Finding the pressure at which ZrGeO4 (Cmmm) reaches a target density

We look for the pressure that brings the density of ZrGeO4 (Cmmm) to 5.666 g/cm³ (tolerance 0.008 g/cm³), using PET-OMat-S in UPET. Runs are possible only at 0, 1.5, 3, 4.5 and 6 GPa.

At 0 GPa, the first result is 5.501 g/cm³.

Because pressure raises the density, a value that is too low calls for a step toward 3 GPa. That run yields 5.583 g/cm³.

A linear estimate places the target at about 6.0 GPa. Since 6 GPa is the nearest available setting, the next run uses it and gives 5.661 g/cm³.

The value falls within the tolerance. No further run is needed.